This search looks for the strain along [0001] under uniaxial stress that gives SiC (P6_3mc) a lattice thermal conductivity at 300 K of 382 W/(m K), within 5 W/(m K). Each run is a calculation with PBEsol in Quantum ESPRESSO 7.5. Runs were possible at a fixed set of values, namely -1.5, 0, +1.5 and +3 %.

We start at 0 %. The result is 364 W/(m K).

This falls short of the target. With only one run, the right direction is unknown. A second run at -1.5 % gives 385 W/(m K).

This result is close enough to the target of 382 W/(m K). The search is over after two runs.